A search is made among 8 crystals that contain bismuth for a minimum direct gap of 0.49 eV, within 0.05 eV. One candidate at a time is calculated, with RPBE in VASP. A separate PBEsol relaxation preceded these calculations. Listed below is the mean atomic mass of each candidate, known beforehand.

| candidate | structure | mean atomic mass (u) |
|---|---|---|
| Bi2SeO2 | I4/mmm | 105.79 |
| Tl2BiSbTe4 | C2/m | 156.24 |
| BaSrBi4O12 | P2/m | 69.60 |
| AlBiO3 | R3c | 56.79 |
| K2BiSbTe4 | C2/m | 114.92 |
| BaNaBi | P-62m | 123.10 |
| Na2BiSbTe4 | C2/m | 110.89 |
| Bi2SO2 | I4/mmm | 96.40 |

Earlier results for crystals that contain bismuth show that those with a higher mean atomic mass mostly have a smaller minimum direct gap. This was used to guide the choice.

The search starts with K2BiSbTe4, for which a minimum direct gap of 1.39 eV is obtained.

Since the last value exceeds the target, a candidate with a higher mean atomic mass is chosen. Tl2BiSbTe4 (156.24 u) gives 0.16 eV.

Below target, so the next candidate has a lower mean atomic mass: BaNaBi at 123.10 u, giving 0.46 eV.

This crystal is the one sought, and the search ends.